## Screening crystals that contain germanium for a given shear modulus

Question: which of 11 crystals that contain germanium reaches a shear modulus of 50 GPa, within 3 GPa? Candidates are taken one by one and calculated with SevenNet-l3i5 in SevenNet.

The volume per atom of each candidate is known from earlier calculations:

```
candidate      structure  volume per atom (Å³)
GeSnC14            P-4m2                   7.6
LaTaGe2O8          I-4m2                  13.0
ZrHfTiGeO8           I-4                  10.8
Mg2HfGeO6             R3                  10.9
SiGe2Pb            P-4m2                  27.0
NiPdGe             P-62m                  13.9
MoSiGe              F222                  14.6
Zn4SiGe3As8           C2                  23.4
In4Si2GeSnO14         Cm                  13.3
W3Si4Ge2            Fmm2                  14.3
GeSn                Pmma                  29.2
```

Among crystals that contain germanium, a larger volume per atom has mostly gone with a lower shear modulus in earlier results. The search uses this to pick candidates. Candidate 1 is Mg2HfGeO6. The calculation gives 77 GPa. The result is too high. We move to a crystal with a larger volume per atom, MoSiGe (14.6 Å³), which gives 63 GPa. Since the value lies above the target, we take Zn4SiGe3As8, whose volume per atom is larger at 23.4 Å³. Its result is 20 GPa. No crystal was found. Over three runs, the results narrowed the expected volume per atom to the range from 14.6 Å³ to 23.4 Å³, and the rule used for the search points to the same range. None of the remaining candidates has a volume per atom there. MoSiGe came closest, with 63 GPa.